### Search over share of Ga replaced by B for the lattice parameter c of ScAlGa2N4 (P3m1)

This section finds, by MACE-MPA-0 calculations in MACE 0.3.16, the share of Ga replaced by B at which the lattice parameter c of ScAlGa2N4 (P3m1) comes within 0.04 Å of 10.35 Å. Calculations are available only at 0, 16.7, 66.7, 83.3 and 100 %.

The search begins at 83.3 % with a result of 9.83 Å. Too low, and with a single point the direction is undetermined. A second run at 100 % yields 9.76 Å. The last step moved the value away from the target. The next run is therefore on the other side, at 66.7 %, and gives 9.94 Å. A further step in the same direction, to 16.7 %, gives 10.36 Å. This meets the target within the tolerance. No further runs were made.